Which of 10 crystals that contain lanthanum has a maximum zone-centre phonon frequency without LO shift of 251.99 cm⁻¹, within 20.00 cm⁻¹? The maximum zone-centre phonon frequency without LO shift is calculated with MACE-MPA-0 in MACE, one candidate at a time. The table lists the volume per atom of every candidate, as known from earlier calculations.

| candidate | structure | volume per atom (Å³) |
|---|---|---|
| LaYTi2O6 | I-42m | 12.07 |
| LaYRu4Sb4 | C2/m | 21.39 |
| KLaHfPbO6 | F-43m | 14.70 |
| LaZrAlPbO6 | F-43m | 12.82 |
| LaMg2Mn | P4/mmm | 23.48 |
| La2YAlO6 | P3m1 | 14.20 |
| La2CoNiS6 | R-3 | 18.76 |
| KLaC2O6 | C2/m | 14.81 |
| LaSc2S4Br | P4/mmm | 30.11 |
| La3Ge2N3O4 | Immm | 13.06 |

Among crystals that contain lanthanum, a larger volume per atom has mostly gone with a lower maximum zone-centre phonon frequency without LO shift in earlier results, and the choice follows this.

1. Start with KLaHfPbO6: 773.58 cm⁻¹.
2. To come down, the search turns to a larger volume per atom: LaMg2Mn (volume per atom 23.48 Å³) yields 205.79 cm⁻¹.
3. By a straight line through the last two results, the target lies at a volume per atom of about 22.77 Å³, so LaYRu4Sb4 (21.39 Å³) is next: 232.23 cm⁻¹.

This crystal is therefore the answer, found after three runs.